**The elastic constant C11 as a criterion for choosing among crystals of three elements**

This section searches 12 crystals of three elements for an elastic constant C11 of 248.8 GPa, with a tolerance of 10.0 GPa. The calculations use PET-OMat-S in UPET and proceed candidate by candidate. The table below lists the mean nearest-neighbour distance of each candidate, as known from earlier calculations.

| candidate | mean nearest-neighbour distance (Å) |
|---|---|
| MgHgSe2 (P-4m2) | 2.64 |
| GaFeCo2 (Heusler) | 2.48 |
| Na5Sr2Bi3 (I4/mmm) | 3.40 |
| Mg2ZnPd (P4/mmm) | 2.78 |
| ZrPdGe (half-Heusler) | 2.67 |
| Co2AgSn (Heusler) | 2.66 |
| FeBiTe3 (cubic perovskite) | 2.77 |
| La3ScBr3 (Pm-3m) | 3.11 |
| Sc5Ga2N7 (R-3m) | 2.22 |
| Nb2SiN3 (P-3m1) | 2.07 |
| Fe2Co3Ag3 (P4mm) | 2.54 |
| LaAl2Ga2 (P-3m1) | 2.70 |

Among crystals of three elements, a larger mean nearest-neighbour distance has in earlier results mostly gone together with a lower elastic constant C11. The search draws on this tendency. The search starts with Nb2SiN3. The result is 491.5 GPa. The result exceeds the target. We therefore turn to ZrPdGe, whose mean nearest-neighbour distance of 2.67 Å is larger. Its value is 171.9 GPa. A straight line through the last two results puts the target at a mean nearest-neighbour distance of about 2.53 Å. Among the remaining candidates, Fe2Co3Ag3 comes nearest with 2.54 Å, and it gives 160.4 GPa. For Fe2Co3Ag3, the value moved the wrong way. So the mean nearest-neighbour distance does not decide the matter alone. The search proceeds. The next candidate, Sc5Ga2N7, has a smaller mean nearest-neighbour distance of 2.22 Å, since the last result was too low. It gives 389.6 GPa. A linear estimate gives a mean nearest-neighbour distance of about 2.42 Å for the target. Of the candidates left, GaFeCo2 lies closest, at 2.48 Å. It gives 252.3 GPa. The result falls within the tolerance around the target. This crystal is therefore the one looked for, found after five runs.